## Crystals of space group Immm: locating a crystal with a chosen density

Target: a density of 10.257 g/cm³, within 0.300 g/cm³. Candidates: 11 crystals of space group Immm. Method: revPBE in SIESTA, one candidate per run.

The mean atomic mass is known for every candidate. It is listed below.

| candidate | mean atomic mass (u) |
|---|---|
| Ta2Nb3C5 | 70.1 |
| Hf3SiO8 | 57.6 |
| TiNb3O8 | 37.9 |
| Mg2ZnO3 | 27.0 |
| Ta3W2C5 | 97.1 |
| Zr3Ti2N5 | 43.9 |
| Zr2SN2 | 48.5 |
| Zr3Hf2N5 | 70.1 |
| Hf2SN2 | 83.4 |
| Zr3SiO8 | 35.8 |
| Ta3Mo2C5 | 79.5 |

Earlier results for crystals of space group Immm show that a higher mean atomic mass mostly goes with a higher density. This guides the choice.

First, Mg2ZnO3: the density is 4.448 g/cm³. Since the value is too low, we try Ta2Nb3C5. Its mean atomic mass of 70.1 u is higher. The result is 10.249 g/cm³. It meets the target within the tolerance. The search ends after two runs.